**Looking through crystals that contain platinum for the right maximum atomic spin moment**

The task is to find which of 11 crystals that contain platinum has a maximum atomic spin moment of 1.08 μB, within 0.08 μB. We shall calculate the maximum atomic spin moment with PBEsol in FLEUR, taking one candidate after another. Earlier calculations give the density of states near the Fermi level for every candidate, as shown here.

```
candidate             DOS within 0.2 eV of the Fermi level (states/eV per atom)
Ni2PdPt (Pmmm)                                                            1.524
CoNi6Pt (Pmm2)                                                            1.474
Fe6NiPt (P4/mmm)                                                          0.980
Fe5Co2NiPt2 (P4/mmm)                                                      0.795
CoNiCuPt (Pmmm)                                                           1.386
CoNiPt (P3m1)                                                             1.161
MnFe2Ni2Pt3 (Pmm2)                                                        0.945
Fe2Ni3Pt3 (P4mm)                                                          0.890
Fe2CoNi4Pt (Pmm2)                                                         0.672
FeCoPt2 (Heusler)                                                         1.433
Fe2CoPt (P-6m2)                                                           1.081
```

We can use earlier results for crystals that contain platinum here: those with a higher density of states near the Fermi level mostly have a smaller maximum atomic spin moment, so this guides the choice. Our first calculation is for FeCoPt2, and it gives 2.99 μB. That is too high, so we pick a crystal with a higher density of states near the Fermi level: Ni2PdPt, whose density of states near the Fermi level is 1.524 states/eV per atom. It gives 0.74 μB. A linear estimate from the last two results suggests a density of states near the Fermi level of about 1.510 states/eV per atom. Among those left, CoNi6Pt is nearest at 1.474 states/eV per atom. Its result is 1.89 μB. It is worth pausing to see why we stop here. The guiding rule, together with what we have calculated, tells us that density of states near the Fermi level ought to lie between 1.474 states/eV per atom and 1.524 states/eV per atom. When we check the remaining candidates, none of them does. The best result we obtained was for Ni2PdPt, at 0.74 μB, after three runs in all.